# Picking a crystal from crystals of space group P6_3mc by its effective electron mass

The question is which of 15 crystals of space group P6_3mc has an effective electron mass of 0.17 mₑ, within 0.02 mₑ. I calculated candidates one at a time using r2SCAN in VASP 6.6.1.

The band gap of each candidate is already known from earlier calculations, and I list it in the table below.

```
candidate  band gap (eV)
ZnS                2.757
Ba3GaPO7           3.682
CaAlPO             2.746
HfGeO4             5.191
CuCNO              1.700
CsSnP              0.825
SrPbO3             1.821
Ba3AlPO7           3.809
Na6ZnS4            2.769
Li2SeS             0.839
Mg3TeSe2           2.364
NaTlO              1.353
AlGaInN3           1.320
CaHClO             6.101
Ba3BPO7            3.874
```

Among crystals of space group P6_3mc, a larger band gap has mostly gone with a larger effective electron mass in earlier results, so I let that guide which candidate to try.

I started with Ba3GaPO7, which gives 0.54 mₑ. That is too high, so next is a crystal with a smaller band gap: CsSnP, with 0.825 eV. It gives 0.16 mₑ. That is close enough to 0.17 mₑ, so the search ends with this crystal.